HfVN2 (P4/mmm): strain along [100] under uniaxial stress required for a given maximum atomic spin moment

The strain along [100] under uniaxial stress at which the maximum atomic spin moment of HfVN2 (P4/mmm) equals 0.00 μB, to within 0.01 μB, is found by calculations in FLEUR with LDA. The crystal structures had been relaxed with PBE beforehand. The calculations are restricted to the settings -3.6, -2.4, -1.2 and 0 %.

The first run, at 0 %, gives 0.30 μB.

The first run used a setting at one end of the range, and its value was too high. Only settings on one side remain, so the next run uses −2.4 %. It gives 0.12 μB.

Fitting a straight line to the last two runs gives roughly −4.0 %. The closest setting is −3.6 %, where the value is 0.00 μB.

With 0.00 μB at −3.6 %, the condition is fulfilled after three runs.